The question for Nb2C (CdI2 type) is at which thickness of a film with (10-10) faces its surface energy reaches 2.674 J/m², within 0.004 J/m². We are answering it with PET-OMat-S calculations in UPET 0.3.1. For now, the set of settings we can run is limited to 5.4, 8.1, 10.8 and 13.6 Å.

We started at 13.6 Å and got 2.763 J/m².

A value that is too high from the very end of the range narrows things down to one side. Our next run therefore used 8.1 Å, and it returned 2.743 J/m².

That step went the right way but not far enough, so we moved on to 5.4 Å. It gives 2.677 J/m².

That result falls inside the tolerance, which completes the search.